### Finding the strain along [0001] under uniaxial stress that gives NbC (WC type) a target uniaxial stress

For NbC (WC type), we look for the strain along [0001] under uniaxial stress at which the uniaxial stress comes to 9.801 GPa within 1.000 GPa. All runs use BEEF-vdW and are done in VASP 6.6.1. Runs can be done at -1.6, -0.8, +0.8 and +1.6 %, but not at any setting in between or beyond.

Our starting point is +0.8 %, which gives 4.862 GPa.
Physics helps here: more stretching needs more tensile stress. As the current value is too low, we move to +1.6 %. The result is 9.622 GPa.
With 9.622 GPa at +1.6 %, the target of 9.801 GPa is met after two runs.